From a pool of 8 crystals that contain bismuth, one candidate at a time is calculated with GLLB-SC in GPAW 26.7.0, with the goal of finding an effective electron mass of 0.39 mₑ to within 0.01 mₑ. The calculations employ structures relaxed in advance with PBE+D3(BJ). For each candidate, the band gap is already available from earlier calculations and is reported below.

```
candidate,structure,band gap (eV)
Bi2Te2S,R3m,1.195
Bi2Sb2Te5Se,Pm,0.478
BiSBr,Pnma,3.291
BiAsS2I2,Pmc2_1,2.451
Bi4Sb4Te3Se3S6,Pm,0.603
ScBiTeSe2,R3m,2.046
Bi3SbTe4Se2,Pm,0.398
Bi3SbTe4Se2,Cm,0.668
```

In the case of crystals that contain bismuth, earlier work shows that a larger band gap is largely associated with a larger effective electron mass, and the search is steered accordingly.

The search starts with Bi3SbTe4Se2 (Cm), yielding 0.13 mₑ. Since the result lies below the target, the next candidate should have a larger band gap. The choice is ScBiTeSe2 (2.046 eV), giving 0.91 mₑ. A straight line through the last two results places the target at a band gap of about 1.127 eV. Of the remaining candidates, Bi2Te2S (1.195 eV) comes closest and gives 0.16 mₑ. The search concludes without identifying a suitable crystal. The data gathered so far, together with the search criterion, place the required band gap in the range 1.195 eV to 2.046 eV, yet no candidate still awaiting calculation lies in this range. The nearest value, 0.16 mₑ, belongs to Bi2Te2S.